This section searches 14 cadmium-doped crystals for one whose substitution energy equals 5.488 eV, allowing a deviation of 0.200 eV. Each candidate is calculated separately in UPET with PET-OMat-S.

The distance to the site's neighbours of each candidate is known from earlier calculations and is listed in the following table.

\begin{tabular}{lrrr}
\hline
candidate & crystal structure & defect & mean distance to neighbours (Å) \\
\hline
Al5GaAs6 & P3m1 & Cd-doped, cell of 48 atoms & 2.60 \\
NiPd5 & P-3m1 & Cd-doped, cell of 24 atoms & 2.81 \\
KZn2BBr2O3 & R32 & Cd-doped, cell of 63 atoms & 2.20 \\
Ga5In3N8 & P3m1 & Cd-doped, cell of 48 atoms & 2.26 \\
Al2GaSb3 & P3m1 & Cd-doped, cell of 24 atoms & 2.80 \\
Na2TaO3 & C2/m & Cd-doped, cell of 36 atoms & 2.60 \\
AlN & zinc blende & Cd-doped, cell of 54 atoms & 2.18 \\
Al2O3 & R-3 & Cd-doped, cell of 40 atoms & 2.20 \\
Li2Ta2PbO7 & I4/mmm & Cd-doped, cell of 24 atoms & 2.24 \\
CuPd & CsCl type & Cd-doped, cell of 32 atoms & 2.70 \\
K2SnAs2S6 & P-3 & Cd-doped, cell of 33 atoms & 2.53 \\
GaAl3N4 & Cm & Cd-doped, cell of 32 atoms & 2.19 \\
Hg3Te2S & P3m1 & Cd-doped, cell of 24 atoms & 2.84 \\
GaAs & wurtzite & Cd-doped, cell of 36 atoms & 2.61 \\
\hline
\end{tabular}

In selecting candidates, use is made of the observation, based on earlier results for cadmium-doped crystals, that a larger distance to the site's neighbours is mostly associated with a lower substitution energy.

The first candidate is Cd-doped GaAs, with a substitution energy of 0.774 eV. To raise the result, a candidate with a smaller distance to the site's neighbours is selected, namely Cd-doped GaAl3N4 (2.19 Å). It yields 3.497 eV. Since the result falls short of the target, the next candidate is chosen with a smaller distance to the site's neighbours. This is Cd-doped AlN, with a distance to the site's neighbours of 2.18 Å, and its calculation yields 5.454 eV. This crystal is therefore the one that was sought, and the search ends after three runs.